The aim here is to find the pressure at which the mean nearest-neighbour distance of Au4SnSb (R3) reaches 2.879 Å within 0.003 Å, using PBE calculations in VASP. Runs are available at 0, 2, 4, 6 and 8 GPa and at no other settings, which means the setting in question can only be one of these.

At 0 GPa, the first value obtained is 2.895 Å. It is known that pressure usually brings the atoms closer together. With the current value too high, this pointed the search toward 4 GPa, and the run there gave 2.861 Å. A straight line through the last two runs reaches the target at about 1.9 GPa, so the nearest available setting, 2 GPa, is taken next and gives 2.878 Å. With 2.878 Å at 2 GPa, the target of 2.879 Å is met, after three runs in total.